### Screening sheets that contain platinum for a prescribed ionisation energy

The aim is to find, among 8 sheets that contain platinum, a crystal whose ionisation energy is 5.887 eV within 0.050 eV. Each candidate is calculated in turn with LDA in VASP 6.6.1. The structures were not relaxed with the method used here but with PBE+D3(BJ).

The band gap of each candidate is known from earlier calculations. The values are listed below.

\begin{tabular}{lrr}
\hline
candidate & form & band gap (eV) \\
\hline
Pt2SnSe6 & 2 layers & 0.391 \\
PtS2 & 5 layers & 0.221 \\
PtSnS4 & single layer & 1.106 \\
PdPtS4 & single layer & 1.107 \\
PtSe2 & 2 layers & 0.147 \\
PtSnSe4 & single layer & 0.712 \\
Zr2PtSnS8 & 2 layers & 1.021 \\
PtSnSe2S2 & 2 layers & 0.677 \\
\hline
\end{tabular}

Earlier results for sheets that contain platinum show that those with a larger band gap mostly have a higher ionisation energy. This guides the choice among the candidates.

1. The search starts with Zr2PtSnS8, which gives 6.559 eV.
2. Since the value is too high, PtSnSe2S2 is taken next for its smaller band gap of 0.677 eV. The result is 5.905 eV.

The result agrees with the target of 5.887 eV within the tolerance. This crystal is the one looked for.